### Search for a target maximum atomic spin moment among crystals of three elements

The aim is to identify, among 15 crystals of three elements, a crystal whose maximum atomic spin moment is 3.61 μB to within 0.20 μB. Candidates are calculated one after another with PBE+U using VASP.

Each candidate's volume per atom has already been calculated. The values are given in the table below.

```
candidate           volume per atom (Å³)
Ca4Co2O7 (Cmce)                    12.90
Eu2Zn6Ge3 (P-62m)                  20.14
Ti2Mn3O8 (Cmce)                    12.02
CsFe2O3 (C2/m)                     18.90
FeSbO3 (R3c)                       13.36
Gd2ReC2 (Pnma)                     17.30
CrSbO3 (R3c)                       12.85
Sr2EuI6 (C2/c)                     45.71
Gd2Fe12Si7 (P-6)                   13.00
MnRh2O4 (spinel)                   11.86
Gd3Al2Pt2 (Pbcm)                   22.71
Cr2SbO5 (I4_1/amd)                 13.84
Gd2Pd7Si3 (P6/mmm)                 17.59
La2FeO4 (Cmce)                     14.52
Li2FeF4 (P4_122)                   11.08
```

Earlier results for crystals of three elements show that those with a larger volume per atom mostly have a larger maximum atomic spin moment. This guides the choice of the next candidate.

Calculated first, Gd3Al2Pt2 has a maximum atomic spin moment of 7.02 μB.

The value is above the target. Next comes a crystal with a smaller volume per atom: Li2FeF4, at 11.08 Å³. Its result is 3.78 μB.

This value lies within the tolerance, which identifies the crystal sought. The search stops after two runs.